Adjusting the biaxial strain in the (0001) plane to obtain a chosen volume per atom for Ti5Al2C3 (R-3m)

The question addressed by these r2SCAN calculations in VASP is at which biaxial strain in the (0001) plane the volume per atom of Ti5Al2C3 (R-3m) equals 12.8 Å³, within a tolerance of 0.1 Å³. Only the settings -1.5, 0, +1.5 and +3 % were available for the runs.

The first run, at 0 %, gives 13.2 Å³. At this point the result is too high. It is known that stretching a crystal usually gives it more volume. This points the search toward -1.5 %, where the value is 12.9 Å³. The value is close enough to the target, and the search ends after two runs.